Search for the pressure that gives Si5GeN8 (R-3m) a target mean nearest-neighbour distance

The pressure is to be found at which Si5GeN8 (R-3m) has a mean nearest-neighbour distance of 1.8231 Å, within 0.0007 Å. Calculations are done with PET-OMat-S in UPET 0.3.1. Only the settings 0, 1.5, 3 and 6 GPa can be used for runs.

First, 0 GPa is tried, giving 1.8270 Å. The value so far is too high. Since pressure usually brings the atoms closer together, 3 GPa was run next. It gave 1.8200 Å.

The last two runs, joined by a straight line, point to about 1.7 GPa. At 1.5 GPa, the nearest available, 1.8235 Å is obtained. This is within the tolerance of the target, and the search ends.